### Searching crystals that contain nickel for a wanted mean nearest-neighbour distance

From 13 crystals that contain nickel, find one with a mean nearest-neighbour distance of 2.319 Å, to within 0.010 Å. Candidates are calculated singly with PBE in GPAW 26.7.0. The table gives the known mean atomic mass of the candidates:

| candidate | structure | mean atomic mass (u) |
|---|---|---|
| CeNiSi2 | Cmcm | 63.7 |
| NiO | I-4m2 | 37.3 |
| AlNiCuW | P4mm | 83.3 |
| TiGaNiCu | P4mm | 60.0 |
| NiCu2Ru | Pmm2 | 71.7 |
| VNiSb | half-Heusler | 77.1 |
| MgInNi2 | Heusler | 64.1 |
| FeNiSi2 | P2_1 | 42.7 |
| Co2NiPtSi8 | P2/m | 49.7 |
| In3NiCu | P3m1 | 93.3 |
| Ti2Ni | antifluorite | 51.5 |
| Ni2AsI | P-6m2 | 79.8 |
| AlNiCu2 | P2/m | 53.2 |

For crystals that contain nickel, earlier results suggest that a higher mean atomic mass mostly comes with a larger mean nearest-neighbour distance. The candidates are picked with this in mind.

The search begins with NiO, which gives 1.939 Å.

Since the value is too low, the search moves to a higher mean atomic mass. The choice is NiCu2Ru (71.7 u), which gives 2.542 Å.

Drawing a straight line through the last two results gives a mean atomic mass of about 59.0 u for the target. Next, then, is TiGaNiCu (60.0 u), with 2.574 Å.

Contrary to expectation, the value for TiGaNiCu lies further from the target. Clearly more than mean atomic mass matters, so the search goes on. Since the value is too high, the search moves to a lower mean atomic mass. The choice is Co2NiPtSi8 (49.7 u), which gives 2.332 Å.

The result lies above the target, so FeNiSi2, whose mean atomic mass is lower at 42.7 u, is tried. It gives 2.320 Å.

The search therefore ends here, after five runs, with the crystal that reaches 2.319 Å.